Task: find which of 12 films that contain barium had an electron affinity of 2.052 eV, within 0.080 eV. The electron affinity was calculated with PBEsol in Quantum ESPRESSO 7.5, one candidate at a time.

For each candidate the band gap had been calculated before. The table gives these values.

| candidate | crystal structure | film | band gap (eV) |
|---|---|---|---|
| BaCO3(100) | C2/m | 6.7 Å | 3.919 |
| BaCd2Sb2(10-11) | P-3m1 | 7.3 Å | 0.615 |
| BaPbS2(11-20) | R-3m | 8.7 Å | 1.938 |
| BaTe(110) | rock salt | 7.4 Å | 0.857 |
| BaHfN2(11-20) | R3m | 7.3 Å | 0.568 |
| BaS2(001) | Cmcm | 12.0 Å | 0.812 |
| Ba3GaN3(0001) | P6_3/m | 5.7 Å | 0.795 |
| BaSrI2F2(010) | P2_1/m | 4.6 Å | 4.453 |
| BaZnSO(100) | Cmcm | 5.9 Å | 2.035 |
| RbBa2PCl2(11-20) | P-6m2 | 6.7 Å | 0.428 |
| BaH2(010) | Pnma | 10.3 Å | 2.510 |
| BaSr4O5(010) | Immm | 10.4 Å | 2.413 |

For films that contain barium, earlier results showed band gap and electron affinity moving in opposite directions: where the band gap was larger, the electron affinity was mostly smaller. The candidates were chosen accordingly.

A first calculation on BaSrI2F2(010) gave an electron affinity of 1.874 eV.

The last result was below the target. Next was BaCO3(100), chosen for its smaller band gap of 3.919 eV, and it gave 1.481 eV.

The run on BaCO3(100) did not follow the rule of thumb and took the result away from the target. Other factors besides the band gap were at work. The search went on. To bring the value up toward the target, a smaller band gap was tried: BaH2(010), at 2.510 eV, which gave 1.098 eV.

BaH2(010) went the wrong way, against the rule of thumb. The band gap evidently did not decide the result alone. Continued. Result too low. Moved to a smaller band gap with BaCd2Sb2(10-11) (0.615 eV): 3.169 eV.

The last two results, joined by a straight line, placed the target near a band gap of 1.637 eV. The nearest candidate left, BaPbS2(11-20) at 1.938 eV, was run next and gave 2.060 eV.

Its result lay within the tolerance, so this was the crystal looked for. The search ended after five runs.